# Finding the pressure that gives AlB2N3 (P-6m2) the wanted mean nearest-neighbour distance

To find out at which pressure the mean nearest-neighbour distance of AlB2N3 (P-6m2) equals 1.587 Å within 0.001 Å, a series of PBE+D3(BJ) runs was made in ABINIT 10.8.3. The available runs cover 0, 2, 4 and 6 GPa, and nothing in between or beyond.

We start at 6 GPa, which gives 1.585 Å. The value so far is too low. Since pressure usually brings the atoms closer together, the next setting to try is 4 GPa, which gives 1.587 Å. This is close enough to the target of 1.587 Å, and the search ends after two runs.